**Picking from zinc-doped crystals the crystal closest to a target substitution energy**

We look among 9 zinc-doped crystals for one whose substitution energy is 1.68 eV, to within 0.20 eV. Each candidate is calculated separately with rVV10 in the unnamed plane-wave code. From earlier calculations, the distance to the site's neighbours of each candidate is already known:

```
candidate    crystal structure                      defect  mean distance to neighbours (Å)
BN                    P6_3/mmc  Zn-doped, cell of 48 atoms                             1.89
BiSb5Te6Se3                 Cm  Zn-doped, cell of 30 atoms                             3.01
GeSb2Te2Se2                R3m  Zn-doped, cell of 28 atoms                             2.97
Ga4Te3S                     Cm  Zn-doped, cell of 32 atoms                             2.61
MoS2                  P6_3/mmc  Zn-doped, cell of 54 atoms                             2.53
GeSe                      Pnma  Zn-doped, cell of 32 atoms                             2.42
GeSb2Te4                   R3m  Zn-doped, cell of 28 atoms                             2.66
LiAlO2                P4_12_12  Zn-doped, cell of 32 atoms                             2.14
HfIn2Se3                P2_1/m  Zn-doped, cell of 24 atoms                             3.16
```

Earlier results for zinc-doped crystals show that those with a larger distance to the site's neighbours mostly have a lower substitution energy. That guides the choice here.

We start with Zn-doped BN, which gives 6.61 eV. The result is above the target, so we move to a larger distance to the site's neighbours. Zn-doped GeSb2Te4 has 2.66 Å and gives −0.30 eV. Join the last two results with a straight line and the target falls at a distance to the site's neighbours near 2.44 Å. We take Zn-doped GeSe, with 2.42 Å, and get −0.16 eV. Too low, so we go to a smaller distance to the site's neighbours: Zn-doped LiAlO2 (2.14 Å), which gives 4.07 eV. After four runs, the search ends without a match. The rule behind the search, together with the results, puts the distance to the site's neighbours of the wanted crystal between 2.14 Å and 2.42 Å, and no candidate we have not yet tried lies in that interval. The nearest result was for Zn-doped GeSe, with −0.16 eV.